The question is which of 10 crystals of space group Cm has an effective electron mass of 0.27 mₑ, within 0.01 mₑ. The effective electron mass is calculated with PBEsol+D3(BJ) in GPAW 26.7.0, one candidate at a time. The atomic positions and cell shapes had been optimized beforehand with PBEsol. The minimum direct gap of each candidate is known from earlier calculations and is listed in the following table.

```
candidate,minimum direct gap (eV)
Al3InSbAs3,0.85
Ga5SbAs2P2,0.55
Ga5InAs3P3,0.69
AlGa3O6,2.71
Mg10TeSe8S,1.74
Al2GaInO6,2.80
GaAlN2,2.98
Al2In2BAs5,0.35
Ga6SbAsP4,0.80
Zn10TeSe8S,0.95
```

The choice was guided by earlier results for crystals of space group Cm, in which a larger minimum direct gap usually accompanied a larger effective electron mass.

1. The search begins with Ga5InAs3P3, which gives 0.08 mₑ.
2. This is too low, so a crystal with a larger minimum direct gap is taken next: AlGa3O6, with a minimum direct gap of 2.71 eV. It gives 0.27 mₑ.

This crystal is therefore the one that was sought, and the search ended there.